## Which of the crystals of four elements has the formation energy we want?

Which of 16 crystals of four elements has a formation energy of -0.5898 eV/atom, within 0.1000 eV/atom? Calculations with PBEsol in Quantum ESPRESSO 7.5, one candidate at a time, can find out.

The table below lists the mean atomic mass of each candidate, known beforehand.

```json
[
  {"candidate": "Ta2NbVN4", "structure": "Pmm2", "mean atomic mass (u)": 70},
  {"candidate": "Ca2ScRuO6", "structure": "Fm-3m", "mean atomic mass (u)": 32},
  {"candidate": "VMnAl2B2", "structure": "Amm2", "mean atomic mass (u)": 30},
  {"candidate": "Ti2Ta3Si2C3", "structure": "R3m", "mean atomic mass (u)": 73},
  {"candidate": "ZrHf2TiO8", "structure": "P-4m2", "mean atomic mass (u)": 52},
  {"candidate": "LiLaRu2O6", "structure": "P4/mmm", "mean atomic mass (u)": 44},
  {"candidate": "NaLiTa2O6", "structure": "R32", "mean atomic mass (u)": 49},
  {"candidate": "Sr2SnPbO6", "structure": "P4mm", "mean atomic mass (u)": 60},
  {"candidate": "RbKTc2O8", "structure": "I-4", "mean atomic mass (u)": 37},
  {"candidate": "ZrHf2Nb2N5", "structure": "R3m", "mean atomic mass (u)": 70},
  {"candidate": "AlRuBi2O6", "structure": "C2/m", "mean atomic mass (u)": 64},
  {"candidate": "VCdSeO2", "structure": "P4/mmm", "mean atomic mass (u)": 55},
  {"candidate": "CsLaCdN2", "structure": "Cmc2_1", "mean atomic mass (u)": 82},
  {"candidate": "Nb4CNO2", "structure": "R-3m", "mean atomic mass (u)": 54},
  {"candidate": "ZrTiWC", "structure": "P-6m2", "mean atomic mass (u)": 84},
  {"candidate": "La6ZnSnC2", "structure": "P4/mmm", "mean atomic mass (u)": 104}
]
```

Earlier results for crystals of four elements show that those with a higher mean atomic mass mostly have a higher formation energy as well, which helps guide the choice. A calculation for LiLaRu2O6 opens the search and yields -1.7170 eV/atom. Since the value is below the target, Ta2NbVN4 follows, its mean atomic mass of 70 u being higher. It returns -1.3372 eV/atom. Below the target, then. Next in line is ZrTiWC, chosen for its higher mean atomic mass of 84 u, and it gives -0.2260 eV/atom. Joining the last two results with a straight line points to a mean atomic mass of roughly 79 u. That makes CsLaCdN2, with 82 u, the next choice. It returns -0.3447 eV/atom. Too high, then. Next is Ti2Ta3Si2C3, whose mean atomic mass of 73 u is lower, and it yields -0.6533 eV/atom. This crystal fits, and the search ends here.